**Finding the pressure that gives ZrHfSnO6 (P3m1) a desired effective electron mass**

The question here is at which pressure the effective electron mass of ZrHfSnO6 (P3m1) reaches 0.80 mₑ, within 0.01 mₑ. Calculations with r2SCAN+rVV10 in VASP 6.6.1 are used to answer it. The geometries used here come from an earlier relaxation with PBE. Calculations are available only at the following settings: 0, 5, 10 and 15 GPa.

We begin at 0 GPa and obtain 0.68 mₑ.
The opening run was placed at the edge of the range of settings. Its result fell short of the target, which leaves only the settings on one side to explore. Moving to 5 GPa gives 0.71 mₑ.
That moved in the right direction without reaching the target. A run further on, at 10 GPa, gives 0.75 mₑ.
A linear estimate from the last two points puts the target near 16.2 GPa, so we run at 15 GPa, the closest setting, and obtain 0.80 mₑ.
This is within the tolerance, so the search ends here after four runs.

The table below lists every run described above, in the order in which it was carried out.

```
pressure (GPa)  electron mass (mₑ)
0                             0.68
5                             0.71
10                            0.75
15                            0.80
```